Matching a target bulk modulus within crystals that contain nickel

I search 12 crystals that contain nickel for a bulk modulus of 200 GPa ± 5 GPa, calculating one candidate after another with PET-OMat-S in UPET. Earlier calculations give the volume per atom of each candidate:

| candidate | structure | volume per atom (Å³) |
|---|---|---|
| In4Ni | I4_1/a | 23.30 |
| Al5NiRu | R3m | 14.69 |
| V2NiMoSi2 | R3m | 14.08 |
| Fe4Ni3Pt | C2/m | 11.94 |
| ZrNiGe | half-Heusler | 16.93 |
| Fe2Ni2Pt5Si | P4/mmm | 13.78 |
| Fe5Ni2Pt3 | P4/mmm | 12.57 |
| NiPdPt2Ir4Si8 | Cm | 14.52 |
| Fe4NiPdPt2B4 | Amm2 | 10.37 |
| Ni6PdPt | P4/mmm | 12.06 |
| NiCuSe2S2 | P2/m | 17.57 |
| Fe2NiW2 | Cmmm | 12.75 |

Within crystals that contain nickel, earlier results link a larger volume per atom to a lower bulk modulus in most cases. I let this steer the search. First, NiPdPt2Ir4Si8: 188 GPa. The result is below the target. Next is V2NiMoSi2, whose volume per atom is smaller at 14.08 Å³. It gives 160 GPa. V2NiMoSi2 moved the result further from the target, so the volume per atom alone is not a reliable guide. Since the value falls short, I move to a smaller volume per atom and choose Fe4Ni3Pt (11.94 Å³). The result is 172 GPa. Since the value falls short, I move to a smaller volume per atom and choose Fe4NiPdPt2B4 (10.37 Å³). The result is 199 GPa. It matches the target of 200 GPa, and I stop after four runs.